# Locating a crystal with a specified ionisation energy among films with (110) faces

Calculations with r2SCAN in VASP 6.6.1 were made, one candidate at a time, to find which of 11 films with (110) faces reached an ionisation energy of 5.87 eV, within 0.20 eV.

Values of the band gap for all candidates came from earlier calculations and are shown below.

| candidate | crystal structure | film | band gap (eV) |
|---|---|---|---|
| TiCoBi(110) | half-Heusler | 6.3 Å | 0.15 |
| LuPO4(110) | I4_1/amd | 4.8 Å | 4.93 |
| ZnSiP2(110) | I-42d | 9.5 Å | 1.20 |
| NbN(110) | I4_1md | 6.1 Å | 0.30 |
| InCuSe2(110) | I-42d | 4.1 Å | 1.65 |
| BiVO4(110) | I4_1/amd | 5.2 Å | 3.63 |
| GeO2(110) | rutile | 15.6 Å | 2.15 |
| SnSeS(110) | Imma | 8.0 Å | 1.00 |
| GaCuS2(110) | I-42d | 5.6 Å | 1.22 |
| MgTe(110) | zinc blende | 11.5 Å | 2.91 |
| Cd3SeS2(110) | Cmc2_1 | 18.8 Å | 1.77 |

For films with (110) faces, a larger band gap had mostly coincided with a higher ionisation energy in earlier results, so candidates were selected with this in mind.

For the first candidate, MgTe(110), the calculation gave an ionisation energy of 6.08 eV.

The value exceeded the target, and GeO2(110), whose band gap of 2.15 eV was smaller, was calculated next. It gave 8.16 eV.

The result for GeO2(110) moved away from the target, against the rule of thumb, which showed that the band gap was not all that mattered. The search was continued. Since the result was too high, the next candidate was chosen with a smaller band gap. This was TiCoBi(110) (0.15 eV), which gave 4.22 eV.

From the last two results, a straight line suggested a band gap of about 0.99 eV. Among those left, SnSeS(110) was nearest at 1.00 eV, and its result was 6.05 eV.

It was thus the crystal the search had aimed at, and no further candidates were examined.